This section describes a search for the biaxial strain in the (0001) plane at which the calculated in-plane stress of GaAlN2 (P3m1) equals -11.43 GPa within 1.00 GPa. All runs used PBEsol as implemented in Quantum ESPRESSO. Runs are available at -2.4, -1.2, +1.2 and +2.4 % and at no other settings.

Starting at -1.2 %, we obtain -5.58 GPa. Given that more stretching needs more tensile stress, and that the value found so far is too high, the search continues at -2.4 %. The result there is -11.63 GPa. This lies within the tolerance, and the search ends here.